The volume per atom of AlAs (zinc blende) depends on the strain along [110] under uniaxial stress. Target: 22.55 Å³, tolerance 0.03 Å³. Each run is a PBEsol calculation in Quantum ESPRESSO 7.5. Runs are possible at -3, -1.5, 0, +1.5 and +3 % only.

First run, at 0 %: 22.90 Å³.

Current result: too high. From physics, stretching a crystal usually gives it more volume. So the search moves to -1.5 %. Result: 22.73 Å³.

The last two points, joined by a straight line, hit the target near -3.1 %. Next run: -3 %. Result: 22.55 Å³.

The target was 22.55 Å³. This result is within the tolerance, so the search stops.